## Finding the pressure at which MnGaPd2 (Heusler) reaches a set maximum atomic spin moment

At which pressure does the maximum atomic spin moment of MnGaPd2 (Heusler) come to 3.60 μB? The tolerance is 0.01 μB. Runs are done with PBEsol in VASP. Calculations can be done for 0, 5, 10 and 20 GPa and for no other settings.

Starting point: 0 GPa. Result: 3.75 μB. An extreme setting was used for the first run. The value it gave was too high. The search can only move one way from there. 5 GPa came next. It gave 3.71 μB. Drawing a straight line through the two latest runs points to about 18.7 GPa. So the next run is at 20 GPa, which gives 3.60 μB. This is within the tolerance. The search ends here.